Biaxial strain in the (110) plane as a handle on the volume per atom of SiO2 (rutile)

We look for the biaxial strain in the (110) plane at which SiO2 (rutile) has a volume per atom of 8.48 Å³, within 0.02 Å³, using PET-OMat-S in UPET. Runs are possible only at the following settings: 0, +1, +2 and +3 %.

At +1 %, the first result is 8.19 Å³. The value so far is too low. Since stretching a crystal usually gives it more volume, the next run uses +3 %, which gives 8.47 Å³. This meets the target of 8.48 Å³ within the tolerance, so no further runs are needed. In total the search took two runs.